**Setting the biaxial strain in its plane so that Ge4Te3S (single layer) has the required ionisation energy**

We seek the biaxial strain in its plane at which Ge4Te3S (single layer) has an ionisation energy of 4.62 eV (tolerance 0.01 eV). The ionisation energy is calculated with PBE, using GPAW. The runs are restricted to 0, +0.8, +1.6 and +2.4 %, and no other settings are available.

Run 1 at 0 %: 4.34 eV. Since the first run was already at an end of the range and came out too low, all remaining settings lie on one side. +0.8 % is next and gives 4.44 eV.

A straight line through the two latest results meets the target near +2.24 %, so the next run is at +2.4 %: 4.62 eV. The result agrees with the target of 4.62 eV within the tolerance, so no further runs are needed.

For reference, all of the runs are set out below in the order in which they were made.

| strain (%) | ionisation energy (eV) |
|---|---|
| 0 | 4.34 |
| 0.8 | 4.44 |
| 2.4 | 4.62 |